## Choice of the biaxial strain in the (001) plane for a wanted density in YNbSi2O8 (I-4)

The biaxial strain in the (001) plane is sought at which the density of YNbSi2O8 (I-4) reaches 4.93 g/cm³, within 0.01 g/cm³. This is answered by calculations with SevenNet-l3i5 in SevenNet. Available settings: -3.6, -2.4, -1.2 and 0 %. No other settings can be run.

The starting point is -1.2 %. There, 4.99 g/cm³ is found.

The present value is too high. The side to search is set by a known relation: stretching a crystal usually lowers its density. Accordingly 0 % is used. It yields 4.93 g/cm³.

The result is close enough to 4.93 g/cm³, and the search is complete.